### A search among crystals that contain zirconium for a prescribed net spin moment per atom

Which of 8 crystals that contain zirconium has a net spin moment per atom of 0.6 μB, within 0.1 μB? To answer this, the net spin moment per atom is calculated candidate by candidate at the PBE level using VASP 6.6.1.

The table below gives the volume per atom of each candidate, taken from previous calculations.

| candidate | structure | volume per atom (Å³) |
|---|---|---|
| Zr6Be15Co8 | Fm-3m | 11.4 |
| Zr4CoP | P4/mcc | 18.6 |
| ZrMnAs | Pnma | 16.1 |
| ZrHfCr4N6 | P3m1 | 10.0 |
| Zr3Mn4Si6 | I4/mmm | 15.2 |
| Zr9Fe2Sb4 | P4/mbm | 21.4 |
| Sc8Zr3Fe4 | Fm-3m | 19.1 |
| Zr3MnFe8 | R3m | 13.9 |

For crystals that contain zirconium, earlier data suggest that the net spin moment per atom is mostly smaller where the volume per atom is larger, which is used to direct the search. The initial calculation, for Zr4CoP, returns a net spin moment per atom of 0.0 μB. The result is below the target, so Zr3MnFe8, with a smaller volume per atom of 13.9 Å³, is calculated next and gives 1.4 μB. A linear estimate based on the two latest results gives a volume per atom of about 16.6 Å³. The closest remaining crystal, ZrMnAs (16.1 Å³), yields 0.7 μB. As this matches the target within the tolerance, the crystal sought has been found and the search terminates.